# Finding a suitable electron affinity among films with (11-20) faces that contain tin

One by one, 12 films with (11-20) faces that contain tin are calculated with r2SCAN in VASP, with the goal of finding an electron affinity of 2.837 eV within 0.030 eV.

Each candidate's band gap is known from earlier calculations. These values are shown below.

```
candidate,crystal structure,film,band gap (eV)
SnPbSe2(11-20),R-3m,8.7 Å,1.164
Ge3Sn2Te4Se(11-20),R3m,8.5 Å,0.810
Si5Sn(11-20),P3m1,"8.0 Å, H-capped",1.401
CdSnPbTe3(11-20),P3m1,8.8 Å,0.780
Si2GeSn(11-20),R3m,"4.1 Å, H-capped",2.305
GeSnTeSe(11-20),R3m,4.2 Å,1.093
GeSnSeS(11-20),R3m,8.0 Å,1.083
KSn2AsBr2(11-20),P-6m2,6.3 Å,0.346
SnPb4Te3S2(11-20),R-3m,4.4 Å,1.530
Ge3Sn(11-20),R3m,"8.3 Å, H-capped",1.013
Sn3TeSeS(11-20),P3m1,8.5 Å,1.005
Sn2SbBr(11-20),P-6m2,4.3 Å,0.561
```

For films with (11-20) faces that contain tin, earlier results indicate that the electron affinity is mostly smaller where the band gap is larger. This relation helps in choosing which candidate to try.

We begin with SnPb4Te3S2(11-20), for which the calculation gives 3.384 eV. Since the value is too high, we move to a crystal with a larger band gap, namely Si2GeSn(11-20) at 2.305 eV. Its result is 2.839 eV. That crystal meets the target within the tolerance, so the search concludes here, having taken two runs.